The question is which of 14 crystals that contain calcium has a shear modulus of 53 GPa, within 3 GPa. I calculated the shear modulus one candidate at a time with PET-OMat-S in UPET 0.3.1. I collected the mean nearest-neighbour distance of the candidates from earlier calculations in this table:

```
candidate         structure  mean nearest-neighbour distance (Å)
Ba2Ca2HgPd3O8        P4/mmm                               2.1899
CaNi2           cubic Laves                               2.6814
SrCa2As2              P-3m1                               3.0077
Ca2NiMoO6             Fm-3m                               2.0883
CaGaCuP2              I-4m2                               2.5915
CaY2Te2Se2             P2/m                               2.9264
CaMgGe         half-Heusler                               2.9426
SrCaRu2O6             Fm-3m                               2.1346
Ca5SeS4                C2/m                               2.8556
CaAl2C2               P-3m1                               2.1935
CaHfCu10             P6/mmm                               2.5401
Ca3Se2S               P-6m2                               2.9415
Ca2PbN2              I4/mmm                               2.3159
CaTiB4C4               P4/m                               1.7279
```

I chose the next candidate using a trend from earlier results: for crystals that contain calcium, a larger mean nearest-neighbour distance mostly means a lower shear modulus. The first candidate is CaAl2C2, and its shear modulus comes out as 104 GPa. Since the value is too high, the next choice is Ca3Se2S, whose mean nearest-neighbour distance is larger at 2.9415 Å. The result is 30 GPa. Fitting a straight line to the last two results, the target should be at a mean nearest-neighbour distance of roughly 2.7090 Å. The closest remaining candidate is CaNi2 (2.6814 Å), which gives 43 GPa. The straight line through the last two points hits the target around a mean nearest-neighbour distance of 2.4813 Å. CaHfCu10 is closest among the rest, with 2.5401 Å, and gives 46 GPa. The value is too low, so Ca2PbN2 is tried next for its smaller mean nearest-neighbour distance of 2.3159 Å. It gives 54 GPa. This crystal is the one I was searching for.